Question: which of 11 crystals of space group P3m1 that contain carbon has a density of 4.5 g/cm³, within 0.1 g/cm³? The density is calculated with GFN1-xTB in tblite 0.8.0, one candidate at a time. Candidates and their known mean atomic mass:

```
candidate	mean atomic mass (u)
Si2Ge3C	47.7
Ti3WCN3	47.7
NbSi5C6	25.4
Ge6SnC	70.8
SiGe5C2	51.9
NbSi4C5	26.5
Si7Ge4SnC4	40.9
Si6Ge7Sn2C	57.9
Si3PbC4	42.4
Si3SnC4	31.4
Si3GeC4	25.6
```

In earlier data on crystals of space group P3m1 that contain carbon, candidates whose mean atomic mass is higher mostly also have a density that is higher. The next pick relies on this. Run 1 is Si2Ge3C. Its density comes out as 4.0 g/cm³. Too low. Next is a crystal with a higher mean atomic mass, SiGe5C2 at 51.9 u. Result: 4.5 g/cm³. This is the crystal searched for. The search ends.